Which share of N replaced by As gives the target volume per atom for Ga3AlN4 (Pm)

I searched for the share of N replaced by As that gave Ga3AlN4 (Pm) a volume per atom of 15.966 Å³ within 0.600 Å³, calculating each setting with PBEsol in VASP. Runs were possible at 0, 25, 50, 75 and 100 % and at no other settings.

My first run was at 0 %. It gave 11.136 Å³. The result from the first run, made at an end setting, was too low. Because no setting existed past that end, the search could only continue in one direction, and 25 % gave 13.547 Å³. A straight line through the last two runs reached the target at about 50 %. The nearest available setting was 50 %, which gave 16.164 Å³. Since that was close enough to 15.966 Å³, no further runs were needed.